Target: a mean nearest-neighbour distance of 2.2552 Å ± 0.0008 Å for Sc3In2N5 (I4/mmm). Setting varied: biaxial strain in the (110) plane. Method: MACE-MPA-0 in MACE. Runs are available only at -0.75, 0, +0.75 and +1.5 %.

The search starts at -0.75 %, where the value is 2.2376 Å.

The last result is too low. Given that stretching a crystal usually moves its atoms apart, the search continues with 0 %. The result there is 2.2516 Å.

The step helped but did not suffice. At +0.75 %, further along, the result is 2.2536 Å.

A straight line through the last two runs reaches the target at about +1.35 %. The nearest available setting, +1.5 %, gives 2.2555 Å.

The run at +1.5 % gives 2.2555 Å, which meets the target. In total, four runs were needed.

The runs described above are summarized below in chronological order.

```
strain (%)  mean nearest-neighbour distance (Å)
-0.75                                    2.2376
0                                        2.2516
0.75                                     2.2536
1.5                                      2.2555
```